Crystals that contain molybdenum screened by formation energy

Among 11 crystals that contain molybdenum, one is sought whose formation energy lies within 0.03 eV/atom of −0.51 eV/atom. Each candidate is calculated in turn with PBEsol in CP2K 2026.2.

The volume per atom of each candidate is known from earlier calculations and is listed below.

```
candidate   structure  volume per atom (Å³)
NbMo3          P2_1/m                 16.22
Li2MoGeSe6        R-3                 20.08
TiMoN2          P-3m1                  9.64
ZrMoSi4            P2                 14.75
NbAl6Mo          Cmmm                 15.44
Hf2Mo2C3N         R3m                 10.91
WMoSi2Ge2        Cmmm                 14.36
TiW2MoSi8        Cmmm                 13.55
YPt2Mo           Amm2                 17.62
NbWMo2          F-43m                 16.04
PtMo             Pmma                 14.90
```

Within crystals that contain molybdenum, the volume per atom and the formation energy have so far tended to rise together, those with a larger volume per atom mostly having a higher formation energy. This informs the selection.

The search starts with NbAl6Mo, which gives −0.34 eV/atom. Since the value lies above the target, WMoSi2Ge2 is chosen for its smaller volume per atom of 14.36 Å³. Its result is −0.27 eV/atom. The result for WMoSi2Ge2 moved away from the target, contrary to the working rule, so the volume per atom is not all that counts. The search continues. Since the value lies above the target, TiW2MoSi8 is chosen for its smaller volume per atom of 13.55 Å³. Its result is −0.52 eV/atom. The result matches the target of −0.51 eV/atom, so this crystal is the one looked for, found after three runs.